**A worked example: setting the maximum atomic spin moment of Mn3AgN (P-4m2) through the biaxial strain in the (001) plane**

Our question concerns Mn3AgN (P-4m2): for which biaxial strain in the (001) plane is its maximum atomic spin moment equal to 3.12 μB, within a tolerance of 0.01 μB? We answer it by calculation, using VASP 6.6.1 with PBE. Only the settings -1.5, -1, -0.5 and 0 % are available for the calculations.

We begin at 0 % and obtain 3.20 μB.

Since the first run sat at the edge of the available settings and its value was too high, the remaining settings all lie on one side. Of these, -1 % is tried next and gives 3.13 μB.

This lies within the tolerance, and we stop the search at this point.